At which biaxial strain in the (001) plane does BaSrZr2O6 (P4/mmm) have a mean nearest-neighbour distance of 2.2604 Å? Tolerance 0.0009 Å. Runs use PBE in VASP. The available settings are -0.75, 0, +0.75 and +1.5 %. Nothing in between can be run.

Run 1, at 0 %, gives 2.2668 Å. So far the value is too high. We know that stretching a crystal usually moves its atoms apart. That points to −0.75 %, which gives 2.2607 Å. This meets the target of 2.2604 Å. Done after two runs.